At which biaxial strain in the (10-10) plane does Si (P6_3/mmc) have a mean nearest-neighbour distance of 2.371 Å, within 0.002 Å? We answer this question with WC calculations in SIESTA. We can only run the calculations at -3, -1.5, 0, +1.5 and +3 %.

At 0 %, our first run yields 2.361 Å. The current value is too low, and stretching a crystal usually moves its atoms apart. The next setting is therefore +1.5 %. It returns 2.367 Å. The last two runs suggest, by a straight line, that the target lies at about +2.5 %. We therefore run at +3 %, the closest available choice, and get 2.372 Å. This lies within the tolerance of the target, so the search ends after three runs.